A search over films that contain scandium for a given density of states near the Fermi level

We search 8 films that contain scandium for one whose density of states near the Fermi level equals 0.450 states/eV per atom within 0.040 states/eV per atom. Each candidate requires a calculation with PBEsol, carried out in Quantum ESPRESSO. The following table gives the mean nearest-neighbour distance of the candidates, as obtained in earlier calculations.

| candidate | crystal structure | film | mean nearest-neighbour distance (Å) |
|---|---|---|---|
| ScIrSi3(100) | I4mm | 4.1 Å | 2.448 |
| ScBS3(100) | I-4m2 | 5.1 Å | 2.067 |
| Sc3HfIn2(10-10) | – | 9 Å, Hf at the surface | 2.910 |
| Sc2V(11-20) | P-6m2 | 11.7 Å | 2.768 |
| Sc2ZnPb(110) | P4/mmm | 7.4 Å | 2.920 |
| ScSi(001) | Cmcm | 7.3 Å | 2.551 |
| YSc4N5(110) | I4/mmm | 9.1 Å | 2.185 |
| ScS(001) | rock salt | 7.7 Å | 2.490 |

Earlier results for films that contain scandium show that those with a larger mean nearest-neighbour distance mostly have a higher density of states near the Fermi level. This guides the choice of the next candidate.

We begin with ScBS3(100), which gives 0.201 states/eV per atom.

The value is below the target, which points to a larger mean nearest-neighbour distance. Accordingly, YSc4N5(110) (mean nearest-neighbour distance 2.185 Å) is calculated and gives 0.017 states/eV per atom.

The result for YSc4N5(110) moved away from the target, against the rule of thumb, so the mean nearest-neighbour distance is not all that counts. The search continues. Since the value lies below the target, ScS(001) follows, with its larger mean nearest-neighbour distance of 2.490 Å. It yields 0.458 states/eV per atom.

With this value the target of 0.450 states/eV per atom is met within the tolerance, and this crystal is taken as the one sought.